Which of 13 crystals that contain tellurium has a minimum direct gap of 1.888 eV, within 0.020 eV? Candidates are calculated one at a time with r2SCAN+D4 using VASP. Geometries were taken from a PBE+D3(BJ) relaxation done beforehand.

The mean atomic mass is already known for each candidate. It is listed below.

```
candidate     structure  mean atomic mass (u)
GaIn3TeSe3         P3m1                 97.34
Bi2Te3             R-3m                160.15
Ga2TeSe            P3m1                 86.50
CuTe2I           P2_1/c                111.41
Sb4Te5S              Pm                115.71
Bi3SbTe5Se           Pm                146.57
Al4TeSe2S          P3m1                 53.19
InTe              P-6m2                121.21
InBiTeSe2           R3m                121.87
In6TeSe4S            Cm                 97.04
Sb2Te2Se           R-3m                115.54
BiSbTe3              Cm                142.71
Bi2Sb2Te3Se3         Cm                128.12
```

Earlier results for crystals that contain tellurium show a trend. Those with a higher mean atomic mass mostly have a smaller minimum direct gap. This trend guides the choice of candidates. The search starts with Bi2Sb2Te3Se3. The result is 0.391 eV. The last result is too low. A lower mean atomic mass should help, so Al4TeSe2S (53.19 u) is calculated. It gives 1.879 eV. This crystal reaches 1.888 eV within the tolerance. The search stops here.